Which compressive stress along x gives GaN (wurtzite) a volume per atom of 11.41 Å³? A result within 0.01 Å³ counts as a hit. Runs are made with r2SCAN in the unnamed code. The runs are limited to -5, -2, 0 and 1 GPa.

At 0 GPa, the first run gives 11.37 Å³. The value falls short of the target. A second run is needed to see the trend. At -5 GPa we get 11.47 Å³.

A straight line through the last two runs reaches the target at about -2.0 GPa. The nearest available setting is -2 GPa. It gives 11.41 Å³. This result matches 11.41 Å³ within the tolerance. So the search is complete.